This search goes through 15 crystals of space group P-4m2 that contain carbon to find one with a minimum optical phonon frequency of 64.2 cm⁻¹, within 7.0 cm⁻¹. The minimum optical phonon frequency is calculated with PET-OMAD-S in UPET 0.3.1, one candidate at a time. Earlier calculations give the bulk modulus of each candidate, listed in the table below.

```
candidate,bulk modulus (GPa)
LuZnAlC2,134.11
Si7C,104.97
Si2GeC,122.99
SiGe2C,110.47
SnPbC2,112.59
GePbC2,132.50
VSi5C6,209.80
GePb4C3,69.41
GeSiC2,195.29
ScZnInC2,96.91
GeSn4C3,99.39
HfSiC2,175.17
LuMgAlC2,115.60
TaNbC2,219.99
Si3C,128.87
```

What do earlier results for crystals of space group P-4m2 that contain carbon tell us? Mostly, a higher bulk modulus goes together with a higher minimum optical phonon frequency, and we will let this guide the choice. Starting with Si3C, the calculation yields 211.1 cm⁻¹. Because the result is too high, we choose GePb4C3, whose bulk modulus of 69.41 GPa is lower. Its result is 39.0 cm⁻¹. That falls short, so the next candidate is ScZnInC2, with a higher bulk modulus of 96.91 GPa. Its result is 44.2 cm⁻¹. This is too low, so a crystal with a higher bulk modulus is taken next: SiGe2C, with 110.47 GPa. It gives 135.1 cm⁻¹. Using a straight line through the two latest results, the estimate is a bulk modulus of about 99.89 GPa. Of the candidates left, GeSn4C3 (99.39 GPa) is closest, and its result is 65.1 cm⁻¹. That value is close enough to the target of 64.2 cm⁻¹, and this crystal is the one the search was after. It took five runs.